**Search among crystals that contain gallium for a target band gap**

This section describes how I searched 12 crystals that contain gallium for a band gap of 3.7 eV (within 0.2 eV), computing the band gap for each candidate in turn with PBE+D3 in CP2K 2026.2. I took the geometries from a prior relaxation with PBEsol. The following table lists the mean atomic mass of each candidate, which was known before the search.

<table>
<tr><th>candidate</th><th>structure</th><th>mean atomic mass (u)</th></tr>
<tr><td>La4Al3GaO12</td><td>R-3</td><td>44.9</td></tr>
<tr><td>Al6GaInAs8</td><td>Imm2</td><td>59.1</td></tr>
<tr><td>LaGaO3</td><td>Pnma</td><td>51.3</td></tr>
<tr><td>GaInO3</td><td>R-3</td><td>46.5</td></tr>
<tr><td>AlGa7Sb8</td><td>P-4m2</td><td>93.1</td></tr>
<tr><td>GaInO3</td><td>R3c</td><td>46.5</td></tr>
<tr><td>Ga2BiSb</td><td>R3m</td><td>117.5</td></tr>
<tr><td>GaIn5As2P4</td><td>P1</td><td>76.5</td></tr>
<tr><td>La4AlGa3O12</td><td>R-3</td><td>49.2</td></tr>
<tr><td>Ga5SbAs3P</td><td>R3m</td><td>72.6</td></tr>
<tr><td>Al3GaIn3P7</td><td>R3m</td><td>50.9</td></tr>
<tr><td>GaP</td><td>zinc blende</td><td>50.3</td></tr>
</table>

I picked the next candidate using a trend seen in earlier results for crystals that contain gallium, where those with a higher mean atomic mass mostly have a smaller band gap.

1. Starting with La4Al3GaO12, I obtain 4.2 eV.
2. The value is above the target. Moving to a higher mean atomic mass, I calculated LaGaO3, whose mean atomic mass is 51.3 u, and found 3.7 eV.

That is within the tolerance of the target, and I stopped the search at this crystal.